Goal: among 11 crystals that contain tin, one with a band gap of 3.8 eV, within 0.2 eV. I run HSE06 in VASP on the candidates one after the other. The structures are not relaxed at this level. I took them from a PBEsol relaxation done beforehand.

For each candidate I already have the mean atomic mass:

```
candidate	structure	mean atomic mass (u)
TiCd2SnO6	R3	48.74
Si5Ge4Sn3	P3m1	65.59
Pt3SnTe8	C2/m	143.73
HfGe2SnO8	Cmmm	47.54
HfPdSn	half-Heusler	134.54
Sr2TiSnO6	I4/m	43.78
Cs2SnI5Br	I4mm	122.10
Ge2SnN4	R3m	45.71
Si3Ge4Sn	Pmm2	61.69
SnPb2TeSe2	Imm2	136.44
Rb4PtSnBr12	P-3m1	89.69
```

From what I have seen before for crystals that contain tin, the band gap tends to fall as the mean atomic mass rises. I pick candidates on that basis.

First run: Cs2SnI5Br, with a band gap of 0.9 eV. To bring the value up I chose TiCd2SnO6, whose mean atomic mass of 48.74 u is lower. Its result is 3.8 eV. Good enough: this crystal meets the target, and it took two runs.